### Matching a wanted maximum zone-centre phonon frequency without LO shift within a set of crystals of space group P3m1

Which of 15 crystals of space group P3m1 has a maximum zone-centre phonon frequency without LO shift of 291.03 cm⁻¹, within 10.00 cm⁻¹? The maximum zone-centre phonon frequency without LO shift is calculated for one candidate at a time with PET-OMat-S+D3(BJ) in UPET.

Earlier calculations provide the mean nearest-neighbour distance for every candidate, as given in the following table.

```
candidate   mean nearest-neighbour distance (Å)
TiSnS4                                     2.50
Mo4Te3Se5                                  2.58
Zn2BeSeS2                                  2.26
Mg2BrCl3                                   2.54
ZnPbI4                                     3.04
ZrHf2Se5S                                  2.65
WMoTeSe3                                   2.56
SiSeS                                      2.37
ZrPtS4                                     2.47
GaAlSb2                                    2.66
MgZnCd2Te4                                 2.74
ZrVSnS6                                    2.50
Hg2SeS                                     2.60
ScAlGaN3                                   2.10
LuCuAsI                                    2.49
```

Earlier results for crystals of space group P3m1 show that those with a larger mean nearest-neighbour distance mostly have a lower maximum zone-centre phonon frequency without LO shift. This relation guides the choice of the next candidate.

The search starts with LuCuAsI, and the result is 258.48 cm⁻¹.

Since the value falls short of the target, the next candidate has a smaller mean nearest-neighbour distance. This is SiSeS (2.37 Å), which yields 513.04 cm⁻¹.

On a linear estimate from the last two results, a mean nearest-neighbour distance of roughly 2.47 Å is required. The nearest remaining candidate is ZrPtS4, at 2.47 Å, which yields 348.86 cm⁻¹.

Result: no crystal found. Judging by the results so far and the rule that guided the search, the mean nearest-neighbour distance of the sought crystal is expected to lie between 2.47 Å and 2.49 Å. No untried candidate lies in this interval. The closest result was 258.48 cm⁻¹, for LuCuAsI.